# Solution sheet: biaxial strain in the (0001) plane and the volume per atom of B2AsP (P3m1)

We look for the biaxial strain in the (0001) plane that brings the volume per atom of B2AsP (P3m1) to 12.966 Å³. A deviation of 0.060 Å³ is allowed. The method is PBEsol, in Quantum ESPRESSO 7.5. The available settings are -2.4, -1.2, 0, +1.2 and +2.4 %, and no others.

Start at 0 %. The result is 12.575 Å³. At this point the value is too low. The next setting follows from a known fact: stretching a crystal usually gives it more volume. So we take +2.4 %. This gives 13.148 Å³. The last two runs give a straight line. It reaches the target at about +1.6 %. We run at +1.2 %, the nearest setting, and get 12.859 Å³. Settings +1.2 % and +2.4 % are neighbours. The target 12.966 Å³ lies between their results. Neither result is close enough. +1.2 % comes closest, with 12.859 Å³. On a straight line between the two, the target is reached at about +1.6 %.